## Mean nearest-neighbour distance of Li3Sb (I4/mmm) as a function of share of Sb replaced by As

Target: a mean nearest-neighbour distance of 2.660 Å (tolerance 0.009 Å) for Li3Sb (I4/mmm), adjusted through the share of Sb replaced by As. Method: PBEsol, the unnamed code. Calculations are available only at 0, 33.3, 66.7 and 100 %.

The first run, at 0 %, gives 2.809 Å. A value that is too high at the very end of the range leaves only the settings on one side to be tried, and the search accordingly moved to 66.7 %, where the result was 2.654 Å. The deviation from the target of 2.660 Å is within the tolerance, and the search ends after two runs.